# Locating the thickness of a film with (11-20) faces at which HfMoN2 (P-6m2) attains a required density of states near the Fermi level

At which thickness of a film with (11-20) faces does the density of states near the Fermi level of HfMoN2 (P-6m2) come to 0.65 states/eV per atom within 0.01 states/eV per atom? This was determined from a series of PBEsol calculations performed with VASP. Runs are available at 4.4, 5.9, 7.3 and 8.8 Å and at no other settings.

We began at 4.4 Å, which yields 0.67 states/eV per atom. Since the first run was made at an extreme setting and the value obtained was too high, the remaining settings all lie on one side. Of these, 7.3 Å is the next, and it gives 0.56 states/eV per atom. As the target falls between the results for 4.4 Å and 7.3 Å, the next run was placed at 5.9 Å. The value obtained is 0.65 states/eV per atom. With the target of 0.65 states/eV per atom now matched within the tolerance, the search ends after three runs.